# Transverse strain of ZrHf3CN3 (R3m) as a function of strain along [0001] under uniaxial stress

This search looks for the strain along [0001] under uniaxial stress at which the transverse strain of ZrHf3CN3 (R3m) comes to -0.13 %, to within 0.03 %. PBE calculations, run in VASP. We can compute at -1, -0.5, +0.5 and +1 %, and at no setting in between.

Starting at -0.5 %: 0.13 %. Current result: too high. Because a crystal that is stretched in one direction usually shrinks across it, +1 % is the setting to try next. The run gives -0.25 %. Drawing a line through the last two results gives about +0.53 %. At +0.5 % the result is -0.13 %. Done: -0.13 % at +0.5 %. Three runs in all.